Finding the share of In replaced by Al that gives In8Sb7As (Fmm2) the wanted formation energy

This entry tracks the search for the share of In replaced by Al that brings the formation energy of In8Sb7As (Fmm2) to -0.1085 eV/atom, within 0.0030 eV/atom, using PBEsol calculations in VASP. We only have calculations at 0, 25, 50, 87.5 and 100 %, so those are the settings to choose from.

We start at 87.5 %, which gives -0.1340 eV/atom. That is too low, and one run doesn't show which way to go, so a second run follows at 25 %. It gives -0.0963 eV/atom. A straight line through the last two runs reaches the target at about 45 %. The nearest available setting is 50 %, which gives -0.1066 eV/atom. This is close enough to the target of -0.1085 eV/atom, and the search ends after three runs.